**Search for the pressure that gives ZrTiGe2 (Pmmn) a target mean nearest-neighbour distance**

The question is at which pressure the mean nearest-neighbour distance of ZrTiGe2 (Pmmn) reaches 2.632 Å, within 0.002 Å. Calculations with PBEsol in GPAW answer it. Runs are possible only at the following settings: 0, 3, 6 and 9 GPa.

The search starts at 0 GPa. The result is 2.645 Å. The last result was too high. It follows from physics that pressure usually brings the atoms closer together. The search accordingly proceeds to 3 GPa. The run gives 2.631 Å. At 3 GPa the value is 2.631 Å. This is close enough to 2.632 Å. In total, two runs were made. By interpolation, the setting for exactly 2.632 Å is about 2.79 GPa.